At what thickness of a film with (100) faces does MgH2 (rutile) reach a minimum direct gap of 4.210 eV, to within 0.006 eV? Calculations with r2SCAN+D3(BJ)-ATM in the unnamed code answer this. The set of possible runs is fixed: 6.7, 11.2, 15.6 and 20.1 Å.

Starting at 6.7 Å, the result is 4.111 eV. The first setting tried sits at the edge of the range, and the result was too low. Only settings on one side are left to try. 15.6 Å comes next and yields 4.223 eV.

The runs at 6.7 Å and 15.6 Å lie on either side of the target, so the next one is at 11.2 Å, between them, giving 4.207 eV. The result lies within the tolerance, which ends the search after three runs.